Using VASP with G0W0@PBE, we search for the pressure at which MgGeN2 (R3m) reaches a minimum direct gap of 1.73 eV, within 0.04 eV. These calculations start from structures that had been relaxed with PBEsol, not with the method used for the values themselves. Calculations are available only at the following settings: 0, 5, 10 and 15 GPa.

Our starting point is 0 GPa, which gives 1.22 eV. Since the first run already sat at one end of the range of settings and its value was too low, the remaining candidates all lie on one side of it. Of these, 5 GPa comes next, and it gives 1.49 eV. Taking the last two runs and joining them with a straight line, we expect the target at roughly 9.4 GPa. The closest available setting, 10 GPa, gives 1.74 eV. The result lies within the tolerance, so no further runs are needed.